Identification of a crystal of prescribed effective electron mass among crystals that contain chlorine

Calculations with LDA in GPAW were performed for one candidate at a time, in order to identify among 12 crystals that contain chlorine one whose effective electron mass is 0.357 mₑ, within 0.030 mₑ. The band gap of each candidate, as known from earlier calculations, is listed in the following table.

| candidate | structure | band gap (eV) |
|---|---|---|
| RbNaPb2Cl6 | P4/mmm | 1.387 |
| CsPbCl3 | cubic perovskite | 1.439 |
| K5TeCl3 | P-62m | 0.372 |
| AlCdS2Cl | P2/m | 1.259 |
| NaLi5Cl6 | C2/m | 6.157 |
| KTlTeCl6 | F-43m | 2.122 |
| RbKPb2Cl6 | P4/mmm | 1.440 |
| Li5AgCl6 | C2/m | 3.524 |
| Li5CuCl6 | C2/m | 2.868 |
| Li5AuCl6 | C2/m | 2.974 |
| Cs2LiLuCl6 | R-3m | 5.056 |
| InCdS2Cl | P2/m | 0.607 |

In the search, use was made of the tendency, seen in earlier results for crystals that contain chlorine, of a larger band gap to go mostly with a larger effective electron mass.

1. The first candidate is InCdS2Cl, whose effective electron mass was calculated as 0.186 mₑ.
2. A crystal with a larger band gap was needed after this low value, and RbKPb2Cl6, at 1.440 eV, was calculated, giving 0.217 mₑ.
3. Drawing a straight line through the last two results gives a band gap of about 5.202 eV. Calculation of Cs2LiLuCl6, the nearest remaining candidate at 5.056 eV, yielded 1.124 mₑ.
4. According to a linear estimate, a band gap of about 1.998 eV is required. The nearest candidate left is KTlTeCl6, at 2.122 eV, which gave 0.423 mₑ.

The search was concluded without a match. On the basis of the results obtained and the rule by which the search was guided, the sought crystal would be expected to have a band gap between 1.440 eV and 2.122 eV, but none of the remaining untried candidates falls in that range. The closest value found was that of KTlTeCl6, at 0.423 mₑ.